We sought the thickness of a film with (11-20) faces at which the minimum direct gap of HgZnTe2 (R3m) reaches 1.652 eV, within 0.040 eV, using PBE calculations in the unnamed code. Runs can be carried out only at 4.5, 6.8, 9 and 11.3 Å, with no intermediate settings.

We began at 11.3 Å, which yields 0.815 eV. With the first run placed at one end of the range of settings and its result too low, all remaining candidates lie on a single side. Among them, 6.8 Å comes next, and it gives 1.041 eV. The value approaches the target but does not yet reach it. Going further, to 4.5 Å, gives 1.679 eV. The result lies close enough to 1.652 eV to fall within the tolerance, and no further runs are needed.